## Search over pressure for a target change in volume per atom in BaMoO3 (cubic perovskite)

Calculations with PW91+U in VASP determine at which pressure the change in volume per atom of BaMoO3 (cubic perovskite) comes to -5.29 % within 0.30 %. The available settings are limited to 5, 10, 15 and 20 GPa.

The first run, at 5 GPa, gives -2.73 %. Because the first run already sits at the end of the available range and its result is too high, the search continues on the one remaining side with 15 GPa, which yields -7.21 %. From a straight line through the two most recent runs, the target lies at roughly 10.7 GPa. At 10 GPa, the closest available setting, we find -5.11 %. The search therefore ends after three runs, since the result falls within the tolerance.